### Candidates for a target maximum zone-centre phonon frequency without LO shift among crystals that contain lutetium

Objective: identify which of 11 crystals that contain lutetium has a maximum zone-centre phonon frequency without LO shift of 274.18 cm⁻¹, within 20.00 cm⁻¹. The maximum zone-centre phonon frequency without LO shift is calculated with MACE-MPA-0 in MACE, one candidate at a time. Candidate bulk moduli from earlier calculations are tabulated below.

```
candidate          structure  bulk modulus (GPa)
LuAl5                 P6/mmm               78.83
La2LuTaO7               Cmmm              135.76
Lu2Si3N4O3           P-42_1m              154.08
La2LuScO6                 Pm               85.16
LuScIn2O6              P-3m1              153.61
LuAuO2              P6_3/mmc              131.84
LuGaO3      cubic perovskite              196.06
Lu2BiP                  R-3m               70.54
Na2LaLuS4               C2/m               38.09
LuSiO                   R-3m              136.28
La2LuAlO6                 R3              132.06
```

Earlier results for crystals that contain lutetium show that a higher bulk modulus mostly goes with a higher maximum zone-centre phonon frequency without LO shift. This guides the choice among crystals that contain lutetium.

The search starts with La2LuAlO6, which gives 582.40 cm⁻¹. The result is above the target, so the next candidate has a lower bulk modulus: Lu2BiP, at 70.54 GPa. It gives 260.22 cm⁻¹. This crystal is the one sought. The search is complete.